## Searching crystals of space group P3m1 for a target Debye temperature

Can one of 12 crystals of space group P3m1 reach a Debye temperature of 333.6 K? A match within 20.0 K counts. We test candidates one after another with PET-OMat-S, run in UPET 0.3.1.

The table below gives the mean atomic mass of each candidate, which is known in advance.

```
candidate     mean atomic mass (u)
In6SbAs5                      98.8
Zr2NbCN2                      52.6
Hg3SeS2                      124.1
Zn2Cd4Se3S3                   76.1
Ga3As2P                       65.0
Nb4CN3                        53.2
TiNbC                         50.9
CdAg2Au                      131.3
V4MoAs4C                      61.1
MgZn5Te3Se3                   80.9
CoIrRuSi6                     57.9
Ni5Pd3Si2Ge2                  67.8
```

Among crystals of space group P3m1, a higher mean atomic mass mostly goes with a lower Debye temperature, according to earlier results. The search uses this to pick the next candidate.

First up is TiNbC, with a Debye temperature of 430.4 K. The result is above the target. We turn to a crystal with a higher mean atomic mass: Ni5Pd3Si2Ge2, at 67.8 u. Its result is 284.2 K. A linear estimate puts the ideal mean atomic mass at about 62.1 u. Among those left, V4MoAs4C is nearest with 61.1 u. It gives 509.7 K. A straight line through the last two results puts the target at a mean atomic mass of about 66.3 u. Of the crystals left, Ga3As2P comes closest, at 65.0 u. It gives 342.2 K. That matches the target of 333.6 K. The search ends here, after four runs.